Our task is to find, among 15 crystals of space group P4mm, a crystal with a mean nearest-neighbour distance of 2.168 Å, within 0.030 Å. Each candidate is calculated in turn with PBE, using CP2K 2026.2.

The table below lists the mean atomic mass of every candidate, which is known in advance.

| candidate | mean atomic mass (u) |
|---|---|
| KIn2SbC | 81 |
| NaSn2BiO6 | 57 |
| NbRu2Mo | 98 |
| CuPtIrRu | 138 |
| TiAlIrRu | 92 |
| NbAlCoRu | 70 |
| ZrTiPb2O6 | 65 |
| Fe2Cu2SbAs | 73 |
| ReMoO6 | 47 |
| Al2CuPt | 78 |
| TaW2Mo | 161 |
| PbZrO3 | 69 |
| AlCoIrW | 115 |
| Ta2SeSN2 | 83 |
| Ca4ZnBi | 72 |

For crystals of space group P4mm, earlier results suggest that the mean atomic mass and the mean nearest-neighbour distance tend to rise together: a higher mean atomic mass mostly comes with a larger mean nearest-neighbour distance. This helps us choose among the candidates. Beginning with Fe2Cu2SbAs, we find a mean nearest-neighbour distance of 2.595 Å. Since the result is too high, ReMoO6 comes next. Its mean atomic mass of 47 u is lower. The calculation gives 1.829 Å. The straight line through the two most recent results reaches the target at a mean atomic mass of about 59 u. Choosing the nearest remaining crystal, NaSn2BiO6 with 57 u, we find 2.096 Å. By a linear estimate from the last two results, the target should lie at a mean atomic mass of about 60 u. The candidate left that comes nearest is ZrTiPb2O6, with 65 u, and its result is 2.076 Å. The result for ZrTiPb2O6 moved away from the target, against the rule of thumb, so the mean atomic mass is evidently not all that counts. We nevertheless continue the search. To raise the result, a candidate with a higher mean atomic mass is selected: Ca4ZnBi (72 u), giving 3.221 Å. If we draw a straight line through the last two results, the target falls at a mean atomic mass of roughly 66 u. The closest remaining candidate is PbZrO3, at 69 u, which yields 2.159 Å. With this result inside the tolerance, we have found the crystal we were looking for.